Target: a mean nearest-neighbour distance of 1.89 Å, within 0.04 Å, among 10 crystals of space group I-4. Calculations run one candidate at a time, with LDA in CP2K. Each candidate is listed with its mean atomic mass, which is already known.

| candidate | mean atomic mass (u) |
|---|---|
| AlGaAg2S4 | 55.1 |
| AlGaAg2Se4 | 78.5 |
| BPO4 | 17.6 |
| ZnSi2GeN4 | 31.3 |
| Si4PbC5 | 38.0 |
| AlGaAg2Te4 | 102.9 |
| Zn2SiGeP4 | 44.4 |
| Si9C | 26.5 |
| BNO4 | 14.8 |
| Ga4SbAsP2 | 67.2 |

For crystals of space group I-4, earlier calculations found a larger mean nearest-neighbour distance mostly where the mean atomic mass is higher. The next candidate is picked on that basis.

Starting with ZnSi2GeN4: 1.84 Å. To raise the result, the next crystal has a higher mean atomic mass: Si4PbC5, at 38.0 u. Its calculation gives 1.90 Å. That matches the target of 1.89 Å within the tolerance. Search done after two runs.